Search among 13 crystals of three elements for a band gap of 0.74 eV, tolerance 0.09 eV. Method: optB88-vdW in VASP, one candidate per run. The crystal structures were relaxed beforehand with rev-vdW-DF2. The table lists the known mean atomic mass of each candidate.

| candidate | mean atomic mass (u) |
|---|---|
| Zr2SeS3 (P3m1) | 59.60 |
| Pt2SeS3 (P3m1) | 94.22 |
| PdPtS4 (P2/m) | 71.62 |
| TaMoSe4 (P-6m2) | 98.80 |
| CdSnBr4 (C2/m) | 91.79 |
| Ge3SnBr8 (P-6m2) | 81.32 |
| Ge8Se7S (Cm) | 72.87 |
| W2SeS3 (P3m1) | 90.47 |
| CdSnCl4 (C2/m) | 62.15 |
| HfTiTe4 (P-3m1) | 122.79 |
| Pb8Se7S (Amm2) | 140.15 |
| WBiBr (P-6m2) | 157.57 |
| NbWTe4 (P-6m2) | 131.19 |

In earlier results for crystals of three elements, mean atomic mass and band gap mostly move in opposite directions. A higher mean atomic mass points to a smaller band gap. The next candidate is picked on that basis.

Run 1 is CdSnCl4. The band gap comes out at 2.85 eV.

Too high, so we look for a higher mean atomic mass. NbWTe4 has 131.19 u. It gives 0.00 eV.

A linear estimate puts the target at about 113.26 u in mean atomic mass. The nearest candidate left is HfTiTe4, with 122.79 u. Result: 0.00 eV.

Too low. We choose TaMoSe4, with a lower mean atomic mass of 98.80 u. It gives 0.00 eV.

Too low. Next is a crystal with a lower mean atomic mass: Ge8Se7S, at 72.87 u. It gives 0.78 eV.

This crystal fits the target 0.74 eV. The search ends here, after five runs.